### Finding a target band gap among crystals that contain bismuth

Goal: which of 13 crystals that contain bismuth has a band gap of 2.841 eV, within 0.100 eV? Band gap calculated one candidate at a time, with PBE in CP2K. Crystal structures: relaxed with LDA first. The values here were calculated on those.

Table of candidates with their known mean atomic mass:

\begin{tabular}{lr}
\hline
candidate & mean atomic mass (u) \\
\hline
LaScAlBiO6 (R3) & 52 \\
Bi2SeO2 (I4/mmm) & 106 \\
Li2SnBiAsS6 (P3) & 55 \\
Sc2AlBiO6 (R3) & 42 \\
TaSn2BiO6 (I4/m) & 72 \\
YBiCl2O2 (Pmm2) & 67 \\
K2TaBiS6 (P4/mmm) & 66 \\
WBi2O6 (Aea2) & 78 \\
ScAl2BiO6 (I-42m) & 40 \\
LiBiSe2 (P4mm) & 93 \\
Ag2SnBiAsS6 (P312) & 74 \\
Ta2Nb2Bi3As (C2) & 156 \\
Bi2Te (P-3m1) & 182 \\
\hline
\end{tabular}

For crystals that contain bismuth, a higher mean atomic mass mostly goes with a smaller band gap. That is from earlier results. We use it to pick the next candidate.

1. First calculation, Sc2AlBiO6: 2.701 eV.
2. Too low a result points to a lower mean atomic mass, and ScAl2BiO6, at 40 u, is calculated next, yielding 2.782 eV.

This is the crystal we were looking for. The search ends.